The task is to find the strain along [111] under uniaxial stress at which the volume per atom of Sr2LiReO6 (Fm-3m) reaches 12.27 Å³, within 0.02 Å³. Calculations with PET-MAD-S 1.6 in UPET answer it. Settings are fixed in advance. They are 0, +1, +2 and +3 %, and runs are possible at these only.

A first calculation at 0 % gives 12.07 Å³.
The value so far is too low. It is known that stretching a crystal usually gives it more volume. The next setting is therefore +1 %. It gives 12.14 Å³.
A straight line through the last two runs reaches the target at about +2.9 %. The nearest available setting is +3 %. It gives 12.30 Å³.
The runs at +1 % and +3 % lie on either side of the target. The setting +2 % lies between them. There the value is 12.22 Å³.
The target, 12.27 Å³, sits between two neighbouring settings. These are +2 % and +3 %. Each result is outside the tolerance. +3 % gives the nearer value, 12.30 Å³. Interpolating between them gives roughly +2.6 %.